Screening crystals of space group Pmm2 that contain selenium for a target minimum direct gap

Which of 11 crystals of space group Pmm2 that contain selenium has a minimum direct gap of 2.38 eV within 0.07 eV? Minimum direct gap is calculated one candidate at a time with HSE06 in VASP 6.6.1. Prior structure relaxation: r2SCAN. Known mean atomic mass of each candidate:

| candidate | mean atomic mass (u) |
|---|---|
| NaLiSb2Se4 | 73.7 |
| Cd8Te7Se | 117.0 |
| Mg8Te7Se | 72.9 |
| BeCdTeSe | 82.0 |
| CdHgSeS | 106.0 |
| Zn3CdSe4 | 78.1 |
| BeCdSeS | 58.1 |
| MgPbSeS | 85.6 |
| CdPbSeS | 107.7 |
| ZnBeTeSe | 70.2 |
| ZnHgSeS | 94.3 |

In earlier results for crystals of space group Pmm2 that contain selenium, mean atomic masses and minimum direct gaps mostly move in opposite directions: a higher mean atomic mass usually means a smaller minimum direct gap. This guides the choice. The first candidate, ZnHgSeS, gives 1.08 eV. Below the target, so a lower mean atomic mass is tried next. BeCdSeS, at 58.1 u, gives 2.54 eV. The result is too high, which points to a higher mean atomic mass. The next candidate is therefore ZnBeTeSe, with a mean atomic mass of 70.2 u, and it gives 2.34 eV. Close enough to 2.38 eV, so this is the crystal sought.